For BN (P6_3/mmc), we look for the strain along [0001] under uniaxial stress at which the band gap comes to 3.073 eV, allowing 0.009 eV either way. We use LDA in SIESTA 5.4.2 for each calculation. The available settings are -1.5, -0.75, 0, +0.75 and +1.5 %, and runs can only be done at these values.

We start at 0 % and get 3.129 eV. Since the value is too high and we do not yet know which way to go, we add a run at -0.75 %, which gives 3.079 eV. We have hit the target of 3.073 eV closely enough, so no more runs are needed. In total the search took two runs.